## Searching crystals that contain selenium for a given elastic constant C13

Of 11 crystals that contain selenium, one is sought whose elastic constant C13 is 86 GPa, within 1 GPa. Runs use r2SCAN in the unnamed code, one candidate after another. Each candidate has a known volume per atom from earlier calculations. They are as follows.

```
candidate    structure  volume per atom (Å³)
Ca2GaAgSe4       I-42m                 29.98
LiIn2BiSe2       I-4m2                 30.06
ZnCd3Te2Se2       P3m1                 30.39
Pb6TeSe5          P3m1                 37.15
Zn3TeSeS          P3m1                 23.52
AlCuSe2          I-42d                 21.61
MgCd3Se2S2        P3m1                 26.40
Cd2HgSe2S         P3m1                 27.88
MgGa2Se4           I-4                 25.60
NiSe          P4_2/mmc                 18.52
Zn3CdTe3Se        P3m1                 28.67
```

Earlier results suggest a rule for crystals that contain selenium. Those with a larger volume per atom mostly show a lower elastic constant C13, and the next candidate is picked accordingly. The search starts with Zn3TeSeS, whose elastic constant C13 comes out at 35 GPa. Since the value is too low, NiSe is chosen for its smaller volume per atom of 18.52 Å³. Its result is 86 GPa. Having found the crystal that meets the target, the search stops after two runs.